The aim is to find, among 8 crystals of space group P6/mmm, one whose maximum zone-centre phonon frequency without LO shift is 406 cm⁻¹ within 30 cm⁻¹. Candidates are done one at a time, with r2SCAN in VASP.

Earlier calculations provide the mean nearest-neighbour distance of every candidate. The table shows them.

```
candidate,mean nearest-neighbour distance (Å)
HfB2,2.0424
BaGa2,2.9036
TiB2,1.9579
Zr,2.9917
ThAu2,2.9229
LaB2,2.2424
ZrB2,2.0689
RbIn3Se2,3.1710
```

The candidates are crystals of space group P6/mmm. In earlier results for such crystals, a larger mean nearest-neighbour distance mostly went with a lower maximum zone-centre phonon frequency without LO shift. This rule guides the search.

The first candidate is HfB2. Its maximum zone-centre phonon frequency without LO shift comes out at 816 cm⁻¹.

This is above the target. A candidate with a larger mean nearest-neighbour distance is needed, and BaGa2 (2.9036 Å) is chosen. It gives 191 cm⁻¹.

Since this falls short of the target, the search moves to a smaller mean nearest-neighbour distance. LaB2 has 2.2424 Å and gives 603 cm⁻¹.

After three runs, the search stops here. The wanted crystal should have a mean nearest-neighbour distance from 2.2424 Å to 2.9036 Å. This follows from the results so far and the search rule. No remaining candidate lies in that window. The closest result was for LaB2, with 603 cm⁻¹.